### Screening crystals of space group Pm by formation energy

The question was which of 13 crystals of space group Pm has a formation energy of -0.3936 eV/atom, within 0.0400 eV/atom. I calculated the formation energy one candidate at a time with LDA in CP2K. For each candidate, the volume per atom is known from previous calculations:

```
candidate      volume per atom (Å³)
GeSnSb4Te5S3                  27.52
Bi2Sb2Te2Se3S                 27.76
Si3GeSn2N8                    12.16
Co2Sb2PS                      16.09
Mo4Te3S5                      19.90
InCuAgSn                      18.83
AlGa2InBi2As2                 27.54
ScAlIn2N4                     13.50
Ga6As4PN                      19.63
Sc2GaAsN4                     12.78
TiMoTe2Se2                    22.69
AlGa2InPN3                    13.92
Fe3NiP4                       10.93
```

To choose, I relied on what earlier results show for crystals of space group Pm: where the volume per atom is larger, the formation energy is mostly higher too.

The first candidate was Ga6As4PN, and its formation energy came out as -0.3068 eV/atom. To bring the value down, I chose InCuAgSn, with a smaller volume per atom of 18.83 Å³, and it gave 0.0443 eV/atom. With InCuAgSn, the value went the wrong way despite the rule of thumb. The volume per atom evidently isn't the whole story. Since the result was too high, I moved to a crystal with a smaller volume per atom, Fe3NiP4 (10.93 Å³), and got -0.6966 eV/atom. Going by a straight line through the last two results, a volume per atom of about 14.16 Å³ should hit the target. That made AlGa2InPN3, with 13.92 Å³, the next choice, and it gave -0.5359 eV/atom. Drawing a straight line through the last two points suggests a volume per atom of roughly 16.57 Å³. The closest remaining candidate is Co2Sb2PS, at 16.09 Å³, which gave -0.3958 eV/atom. That matches the target of -0.3936 eV/atom, so the search among the crystals ended here after five runs.